The objective is a mean nearest-neighbour distance of 2.38 Å for SnS2 (CdI2 type), to within 0.01 Å, by adjusting the share of Sn replaced by Pt. Each run is an r2SCAN+D3(BJ)-ATM+SOC calculation in the unnamed code. Calculations are available only at the following settings: 0, 25, 50, 75 and 100 %.

A first calculation at 0 % yields 2.57 Å. The first run used the setting at one end of the available range, and its result was too high. Only settings on one side therefore remain, and the next run uses 50 %. It gives 2.42 Å. A linear estimate from the last two runs places the target near 63 %. The run is therefore made at 75 %, the closest available setting, and gives 2.41 Å. The change was in the correct direction but insufficient, so the search continues further to 100 %, where the value is 2.39 Å. This is within the tolerance of the target, and the search ends.

The following table records all runs described above, in chronological order.

| share replaced (%) | mean nearest-neighbour distance (Å) |
|---|---|
| 0 | 2.57 |
| 50 | 2.42 |
| 75 | 2.41 |
| 100 | 2.39 |